The task is to determine the share of Ge replaced by Si that brings the static permittivity of Ge2N2O (Imm2) to 7.4 ± 0.1, by calculations with PBE in VASP 6.6.1. Results can be obtained at 0, 25, 50, 75 and 100 %, but not at intermediate settings.

Starting at 75 %, the calculation returns 6.6. The value is below the target, but the direction of change is not yet known. At 25 %, a second run gives 7.4. The search ends here, after two runs. The result is within the tolerance.